**Screening crystals of space group P3m1 that contain sulfur for effective electron mass**

The aim is a crystal among 14 crystals of space group P3m1 that contain sulfur whose effective electron mass is 0.738 mₑ, within 0.030 mₑ. The effective electron mass is obtained with PBE in CP2K 2026.2 for one candidate after another. For each candidate, the minimum direct gap is known from earlier calculations:

```
candidate,minimum direct gap (eV)
LiAlS2,1.4
Zn5HgSe3S3,0.7
Pb2SeS,1.2
Mg6TeSe4S,1.3
Zn5PbS6,1.1
Zn5PbSe3S3,1.3
Zn3Cd5SeS7,0.6
LiInS2,0.5
LiYSO,2.7
Pb3SeS2,1.3
Zn6Hg2SeS7,0.7
CaZnCdS3,1.5
CaHfS3,1.4
ZnSn2SeS2,1.6
```

Earlier data on crystals of space group P3m1 that contain sulfur show that the effective electron mass is mostly larger where the minimum direct gap is larger. This holds for crystals of space group P3m1 that contain sulfur and directs the search.

The search starts with Zn3Cd5SeS7, which gives 0.118 mₑ. The target lies above this value, so CaZnCdS3, at a larger minimum direct gap of 1.5 eV, is calculated next: 0.179 mₑ. The result falls short of the target. LiYSO, whose minimum direct gap is larger at 2.7 eV, follows and gives 0.798 mₑ. This is too high, so a crystal with a smaller minimum direct gap is next: ZnSn2SeS2, at 1.6 eV. It gives 0.733 mₑ. This is the crystal sought. The search took four runs.